Among 10 crystals of space group P-3m1 that contain carbon, one with an elastic constant C11 of 346.5 GPa (within 8.0 GPa) is sought. Candidates are calculated one after the other with MACE-MPA-0 in MACE. Earlier calculations provide volume per atom for all candidates, as summarised below.

```
candidate    volume per atom (Å³)
Ti4Nb2CN5                  10.035
Ti3C2N                      9.998
CrMo3C2N2                   9.662
Zr2Hf2CN3                  12.260
Hf5NbC4                    14.950
ZrHf2C2N                   12.458
Ti3CN2                      9.755
ZrHf5C2N4                  12.087
Hf3C2N                     12.216
Ti3Ta3Al2C4                12.918
```

The choice was guided by a trend seen in earlier results for crystals of space group P-3m1 that contain carbon: a larger volume per atom mostly comes with a lower elastic constant C11. For Ti3Ta3Al2C4, taken as the first candidate, 386.8 GPa is obtained. The value is too high. A candidate with a larger volume per atom, Hf5NbC4 at 14.950 Å³, was calculated next and yields 342.1 GPa. The result lies within tolerance, so this is the crystal being searched for.